Which of 13 films with (0001) faces has an electron affinity of 4.43 eV, within 0.20 eV? The electron affinity is calculated for one candidate at a time with HSE06@PBE in GPAW. Structural relaxation preceded the calculations and was done with r2SCAN.

For each candidate, the band gap from earlier calculations is as follows.

```
candidate,crystal structure,film,band gap (eV)
GeO2(0001),P3_221,5.7 Å,3.95
LuOF(0001),R-3m,6.2 Å,6.07
MgSiO3(0001),R-3,18.3 Å,5.41
Lu2S3(0001),R-3c,12.0 Å,3.42
SiGe(0001),P-6m2,"19.3 Å, H-capped",1.10
Ga2O3(0001),R-3c,11.2 Å,4.48
Si2Ge2Br(0001),–,"13 Å, H-capped, Br at the surface",1.07
LaCl3(0001),P6_3/m,6.6 Å,6.45
Si3As3N(0001),P6_3/m,3.8 Å,2.87
SiO2(0001),P3_221,12.7 Å,5.80
Si3N4(0001),P6_3/m,5.9 Å,3.73
ZnSnO3(0001),R-3,9.4 Å,3.86
Si2Ge2F(0001),–,"13 Å, H-capped, F at the surface",1.15
```

Candidates are selected according to a trend among films with (0001) faces: earlier results show that a larger band gap mostly goes with a smaller electron affinity. Si2Ge2Br(0001) is taken first and gives 4.64 eV. To lower the result, Si2Ge2F(0001), with a larger band gap of 1.15 eV, is calculated next: 6.35 eV. The value for Si2Ge2F(0001) runs against the expected trend, and band gap alone does not determine the outcome. To lower the result, Lu2S3(0001), with a larger band gap of 3.42 eV, is calculated next: 4.46 eV. This crystal is therefore the one sought, and the search ends.